## Biaxial strain in its plane and the minimum optical phonon frequency of HfTeSe (single layer)

Question: at which biaxial strain in its plane does the minimum optical phonon frequency of HfTeSe (single layer) reach 43 cm⁻¹, within 1 cm⁻¹? Calculations with PET-OMat-S in UPET 0.3.1 answer it. The calculations can be done at 0, +1.2, +2.4 and +3.6 % and at no other setting.

At 0 %, the first run gives 47 cm⁻¹. A value that is too high at an end setting leaves one direction open. The search takes that direction. +2.4 % gives 38 cm⁻¹. The last two runs define a straight line. It hits the target near +1.1 %. The run at +1.2 %, the nearest setting, gives 42 cm⁻¹. The tolerance is met. The search stops here.